Question: which of 10 crystals of space group P-6m2 has a volume per atom of 8.7 Å³, within 0.4 Å³? The volume per atom is calculated with PET-OMat-S in UPET, one candidate at a time.

Known mean atomic mass of the candidates:

```
candidate,mean atomic mass (u)
AgPd2Sn,109.86
CrWB4,46.51
Y4Bi2S3,96.64
MnZn3,62.77
W4MoN5,90.13
Co3Si2,46.59
Ta2InSnS4,90.46
Pd2Ir2SiGe,116.33
TaAlW,130.59
In2NiCu2Ag,87.22
```

In earlier results for crystals of space group P-6m2, mean atomic mass and volume per atom mostly rise together, with a higher mean atomic mass corresponding to a larger volume per atom. Candidates are chosen accordingly.

The search begins with MnZn3, for which the calculated volume per atom is 14.3 Å³. The result is too high. CrWB4, with a lower mean atomic mass of 46.51 u, follows and gives 8.6 Å³. This meets the target within the tolerance, and the search among the crystals ends here.